Among 11 crystals that contain lithium, we look for an electronic permittivity of 2.9 within 0.1. Candidates are run one after another, with r2SCAN in the unnamed code.

Earlier calculations provide the following values of band gap for the candidates.

\begin{tabular}{lr}
\hline
candidate & band gap (eV) \\
\hline
LiScO2 (P6\_3/mmc) & 4.344 \\
Li2PNO2 (Cmc2\_1) & 6.531 \\
Li4ClF3 (Pm-3m) & 8.469 \\
Cs2LiGaH4F2 (C2/m) & 2.981 \\
LiTaCu2S4 (P-42m) & 2.066 \\
Li2MgSiSe3S (Cm) & 2.957 \\
LiInS2 (Pna2\_1) & 2.761 \\
NaLi2Bi3S6 (C2/m) & 1.797 \\
LiH2N (Fddd) & 3.818 \\
LiF (rock salt) & 10.329 \\
Li2ZnSiS4 (Pmn2\_1) & 3.407 \\
\hline
\end{tabular}

Earlier results show a trend for crystals that contain lithium. A larger band gap usually comes with a lower electronic permittivity. We choose candidates with this in mind. First candidate: Li2MgSiSe3S, with 4.4. This is too high, so we pick a crystal with a larger band gap: LiScO2, at 4.344 eV. It gives 3.5. Too high. Next is Li2PNO2, whose band gap is larger, at 6.531 eV. The result is 2.9. This is the crystal we wanted. We stop here.